### Finding the pressure that gives KSbF6 (P4_2/mcm) the wanted density

The goal is a density of 4.25 g/cm³ for KSbF6 (P4_2/mcm), within 0.04 g/cm³. We change the pressure and calculate the density with PBEsol, using Quantum ESPRESSO. Only the settings 0, 2.5, 5 and 10 GPa can be used for the runs.

The first run is at 0 GPa. It gives 3.36 g/cm³. The current value is too low. Because pressure raises the density, the next setting is 2.5 GPa. This run gives 3.70 g/cm³. A straight line through the last two runs reaches the target at about 6.5 GPa. The nearest available setting is 5 GPa. It gives 3.93 g/cm³. A linear estimate from the last two runs gives about 8.5 GPa. The nearest setting available is 10 GPa. There we get 4.26 g/cm³. That meets the target of 4.25 g/cm³. No more runs are needed.